Searching crystals that contain bromine for a target longitudinal speed of sound

Among 9 crystals that contain bromine, we look for a longitudinal speed of sound of 4.140 km/s, with a tolerance of 0.060 km/s. The longitudinal speed of sound is calculated with PBEsol in VASP, one crystal after another. Earlier calculations give the volume per atom for every candidate, as listed here.

```
candidate                   volume per atom (Å³)
CsHgBr3 (cubic perovskite)                  34.1
Li3BrCl2 (I4/mmm)                           17.5
K2AgBr3 (P-3m1)                             30.1
Na5LiBr2Cl4 (C2)                            22.4
Rb2Ca2BrCl5 (Cmmm)                          31.1
La2BrCl5 (Pm)                               26.5
KSn2AsBr2 (P-6m2)                           30.1
Ca3AsBr3 (Pm-3m)                            28.8
Li4H8Br3ClO4 (Pm)                           11.9
```

Among crystals that contain bromine, a larger volume per atom has in earlier results mostly gone with a lower longitudinal speed of sound, and we use this to pick the next candidate.

The first candidate is La2BrCl5, and its longitudinal speed of sound comes out as 3.777 km/s. Too low, so we pick a smaller volume per atom. For Na5LiBr2Cl4, with 22.4 Å³, we get 4.122 km/s. The search ends here, since this crystal is the one sought.